Among 11 crystals of space group C2 that contain oxygen, we seek one with a band gap of 5.50 eV within 0.09 eV. The band gap is calculated for one candidate at a time with HSE06 in VASP. Structural relaxation preceded the present calculations and was carried out with PBEsol.

The mean atomic mass of each candidate, already known, is listed below.

```
candidate,mean atomic mass (u)
Si2SnO6,30.1
ScInSi2O7,29.8
TiSi3O8,21.7
YScSi2O7,27.5
ZrSi3O8,25.3
HfSi3O8,32.6
LiGaAs2O7,30.8
La2TaNbO8,56.6
Si2CO6,18.2
BaTi2O5,39.1
YInSi2O7,33.8
```

Among crystals of space group C2 that contain oxygen, previous calculations indicate that a higher mean atomic mass generally accompanies a smaller band gap, and the selection is made accordingly.

For the first candidate, ZrSi3O8, the calculation yields 6.96 eV.

With the result too high, BaTi2O5 is selected for its higher mean atomic mass (39.1 u). Its calculated value is 3.56 eV.

From a straight line through the last two results, a mean atomic mass of about 31.2 u is expected to meet the target. The remaining candidate nearest to this is LiGaAs2O7, at 30.8 u, giving 4.73 eV.

Drawing a straight line through the last two points, the target corresponds to a mean atomic mass near 25.3 u. Of those left, YScSi2O7 is closest at 27.5 u, and its result is 6.81 eV.

A linear estimate from the two most recent results suggests a mean atomic mass of approximately 29.6 u. The nearest remaining candidate is ScInSi2O7, with 29.8 u, which yields 5.48 eV.

Its result meets the target of 5.50 eV, so this is the crystal that was looked for.